To find which of 11 crystals of space group P3m1 that contain nitrogen reached a Debye temperature of 433.05 K, within 20.00 K, candidates were calculated singly with PET-OMat-S in UPET.

For each candidate, the mean atomic mass was known beforehand:

```
candidate   mean atomic mass (u)
CrMoCN                     43.49
GaIn2N3                    56.90
GaInN2                     53.14
ZrNb2CN2                   52.84
MgSiN2                     20.10
Hf2NbCN2                   81.65
InBPN                      42.65
Ga3As2N                    62.17
NbVN2                      42.97
ZrTi3Nb2N6                 42.06
TiVCN                      31.21
```

For crystals of space group P3m1 that contain nitrogen, earlier results suggested that a higher mean atomic mass usually meant a lower Debye temperature, so the search followed that lead.

The search began with GaInN2, which gave 478.59 K. Since the value was above the target, GaIn2N3 was tried next, with a higher mean atomic mass of 56.90 u. The result was 425.66 K. This crystal met the target, and the search ended there.